# Screening films with (11-20) faces by net spin moment per atom

Target: a net spin moment per atom of 0.32 μB, give or take 0.06 μB. Candidates: 12 films with (11-20) faces. Method: PBEsol in VASP 6.6.1, one crystal per run.

Here is the mean nearest-neighbour distance of each candidate, known from earlier calculations:

```
candidate,crystal structure,film,mean nearest-neighbour distance (Å)
CrAgTeSe(11-20),R3m,6.5 Å,2.4401
RbGdS2(11-20),R-3m,6.1 Å,2.8099
MnCrTe2(11-20),P-3m1,4.1 Å,2.6746
NiPd(11-20),WC type,9.3 Å,2.4584
CoPdO2(11-20),R-3m,7.0 Å,1.8773
Al3Co(11-20),R-3m,8.4 Å,2.4633
Cr3W2B10(11-20),–,"7 Å, W at the surface",1.8627
CoPd(11-20),R-3m,7.9 Å,2.4739
Ni3Cu2Pt(11-20),–,"7 Å, Pt at the surface",2.4385
RbGdSe2(11-20),R-3m,8.4 Å,2.9178
MnFeTe2(11-20),P-3m1,6.1 Å,2.5212
MnPdTe2(11-20),P-3m1,8.3 Å,2.6559
```

Earlier results on films with (11-20) faces link the two properties. Where the mean nearest-neighbour distance is larger, the net spin moment per atom is mostly larger as well, and this guides which candidate to try. The first crystal calculated is Cr3W2B10(11-20). Result: 0.09 μB. Too low. So next a crystal with a larger mean nearest-neighbour distance: CoPdO2(11-20), whose mean nearest-neighbour distance is 1.8773 Å. It gives 0.18 μB. Below target. Next is Ni3Cu2Pt(11-20), with a larger mean nearest-neighbour distance of 2.4385 Å. Result: 0.33 μB. So Ni3Cu2Pt(11-20) is the answer, with 0.33 μB. We needed three runs.